Which of 12 crystals that contain titanium has a density of states at the Fermi level of 0.47 states/eV per atom within 0.05 states/eV per atom? Candidates are calculated one after the other with PBE in CP2K.

Values of mean nearest-neighbour distance for each candidate, from earlier calculations, are listed below.

| candidate | structure | mean nearest-neighbour distance (Å) |
|---|---|---|
| Ti3Ag | Cu3Au type | 2.8989 |
| TiNbPb2O6 | P4/mmm | 2.1644 |
| TiNbSe4 | Cmmm | 2.5337 |
| TiCo2 | cubic Laves | 2.4826 |
| Ti2CN | P4/mmm | 2.1456 |
| TiNbS4 | Cmmm | 2.3978 |
| TiSi2 | Immm | 2.6410 |
| HfTiN2 | P-6m2 | 2.1879 |
| Ba2TiRuO6 | Fm-3m | 2.1830 |
| HfTiC2 | Pmmn | 2.2145 |
| Sr2TiNbO6 | P4/mmm | 2.1538 |
| Sr2TiRuO6 | I4/m | 2.1296 |

In earlier results for crystals that contain titanium, mean nearest-neighbour distance and density of states at the Fermi level mostly increase together. Candidates are chosen accordingly.

Starting with TiNbPb2O6, the result is 0.25 states/eV per atom. The result falls short of the target. The next candidate has a larger mean nearest-neighbour distance: HfTiC2 (2.2145 Å), which gives 0.15 states/eV per atom. For HfTiC2, the value shifted in the wrong direction. The mean nearest-neighbour distance therefore does not determine the result alone, and further candidates are needed. Since the value is below the target, TiNbS4 is chosen next for its larger mean nearest-neighbour distance of 2.3978 Å. It yields 0.52 states/eV per atom. This is the required crystal. The search is complete after three runs.